# Tuning the band gap of MgO (rock salt) by share of Mg replaced by Zn

We searched for the share of Mg replaced by Zn that brings the band gap of MgO (rock salt) to 4.51 eV within 0.20 eV, calculating each setting with PBE in GPAW 26.7.0. The available runs are restricted to 0, 25, 50, 75 and 100 %, and intermediate settings were not computed.

The first run, at 25 %, gives 2.15 eV. As the result is too low and the direction is not yet known, a second run at 75 % followed, giving 1.05 eV. That step went the wrong way, so we moved to 0 %, on the other side, which gives 4.49 eV. The target, 4.51 eV, is thus reached within the tolerance after three runs, and the search ends.